Here, r2SCAN calculations in GPAW 26.7.0 locate the pressure that gives Zn (hcp) a volume per atom of 13.17 Å³ to within 0.10 Å³. Runs are possible at 0, 5, 10 and 15 GPa only.

The search begins at 0 GPa, which yields 14.58 Å³. So far the result is too high, and pressure lowers the volume per atom. The next run therefore uses 5 GPa and yields 13.76 Å³.

A straight line through the last two runs reaches the target at about 8.6 GPa. The nearest available setting is 10 GPa, and it gives 13.18 Å³. This meets the target of 13.17 Å³ within the tolerance, so no further run follows.

The table that follows collects the runs described above in chronological order.

```
pressure (GPa)  volume per atom (Å³)
0                              14.58
5                              13.76
10                             13.18
```